Locating a crystal with a set density of states near the Fermi level among crystals that contain tantalum

Sought: one of 11 crystals that contain tantalum with a density of states near the Fermi level of 0.53 states/eV per atom, within 0.03 states/eV per atom. Candidates are calculated one at a time with PBE in FLEUR MaX-R8.1. The structures used here were relaxed with LDA in advance. The following table gives the known mean atomic mass of each candidate.

\begin{tabular}{lr}
\hline
candidate & mean atomic mass (u) \\
\hline
TaP (P-62m) & 106.0 \\
TaW (Cmmm) & 182.4 \\
TaMo4 (Fmmm) & 113.0 \\
TaAl3 (I4/mmm) & 65.5 \\
TaSiC2 (P6\_3mc) & 58.3 \\
Ta3SiGe2 (P-3m1) & 119.4 \\
TaCuRh3W (R3m) & 122.8 \\
TiTaCN (R3m) & 63.7 \\
TaW5 (P2/m) & 183.4 \\
TaNi3CuW (R3m) & 100.7 \\
TaMo5 (P2/m) & 110.1 \\
\hline
\end{tabular}

Within crystals that contain tantalum, earlier results show mean atomic mass and density of states near the Fermi level mostly rising together, a higher mean atomic mass with a higher density of states near the Fermi level. This guides the search.

1. Starting with TaAl3 gives a density of states near the Fermi level of 0.15 states/eV per atom.
2. The result lies below the target, so TaMo4 is tried next, as its mean atomic mass is higher (113.0 u). It gives 0.51 states/eV per atom.

This meets the target within the tolerance, so the search ends here with this crystal.